Among 12 crystals of space group P-4m2 that contain oxygen, we seek a formation energy of -1.0873 eV/atom, within 0.1000 eV/atom. Each trial is one PBEsol calculation in VASP. From earlier calculations, the candidates have the following values of volume per atom.

```
candidate      volume per atom (Å³)
ZrHfGe2O8                      12.3
ZrHf2GeO8                      10.7
TaBiO4                         12.2
Mn2SO                          14.6
Gd2O3                          15.9
Na4InBH8Cl2O8                  11.6
Zr2HfSnO8                      11.2
ScTaO4                         10.4
TaInO4                         11.2
Zr3HfO8                        11.0
Cs2K3CuTeO2                    32.0
ZrHfO4                         10.9
```

Guide: in earlier results for crystals of space group P-4m2 that contain oxygen, the formation energy is mostly higher where the volume per atom is larger. First, ZrHfGe2O8. Its formation energy comes out as -2.5845 eV/atom. Since the value is too low, Gd2O3 follows, its volume per atom being larger at 15.9 Å³. It yields -3.3698 eV/atom. The value for Gd2O3 is further off than before, against the rule of thumb. Volume per atom is not all that matters, and the search continues. To bring the value up, we choose a larger volume per atom. Cs2K3CuTeO2 has 32.0 Å³ and gives -1.0557 eV/atom. This is the one looked for. It agrees with -1.0873 eV/atom within the tolerance.